## Finding a crystal with a set ionisation energy among films that contain germanium

Which of 10 films that contain germanium has an ionisation energy of 5.875 eV, within 0.100 eV? Candidates are calculated one at a time, using optB88-vdW in CP2K. All crystal structures come from an earlier relaxation with PBE. The table lists the band gap for each candidate. The values come from earlier calculations.

```
candidate	crystal structure	film	band gap (eV)
SiGe4(100)	C2/m	17.4 Å, H-capped	0.620
TiGe2O6(001)	C2	11.7 Å	3.523
GeO2(001)	–	9 Å, O at the surface	0.512
In2Ge2O7(110)	C2/m	10.6 Å	1.453
Ge2SnTeSe2(11-20)	P3m1	8.3 Å	0.851
SiGe3(11-20)	P3m1	4.0 Å, H-capped	2.645
ZnGeN2(100)	Pna2_1	8.3 Å	1.087
GeSn(110)	zinc blende	11.0 Å, H-capped	0.328
Pt3Ge2(100)	Cmcm	3.5 Å	0.207
Ge4SnC(11-20)	P3m1	7.8 Å	0.171
```

Earlier results for films that contain germanium show a trend. Those with a larger band gap mostly have a higher ionisation energy. This guides the choice.

The first candidate is Pt3Ge2(100). Its ionisation energy comes out at 5.237 eV.

That is too low. The next candidate has a larger band gap: SiGe4(100), at 0.620 eV. It gives 4.239 eV.

The rule of thumb fails for SiGe4(100). The result moved away from the target. The band gap is only a partial guide. Since the value fell short of the target, the next candidate was In2Ge2O7(110), with a larger band gap of 1.453 eV. Its result was 7.729 eV.

The linear estimate calls for a band gap near 1.010 eV. The closest remaining candidate is ZnGeN2(100), with 1.087 eV. The result is 5.808 eV.

This is the crystal that was looked for. The search took four runs.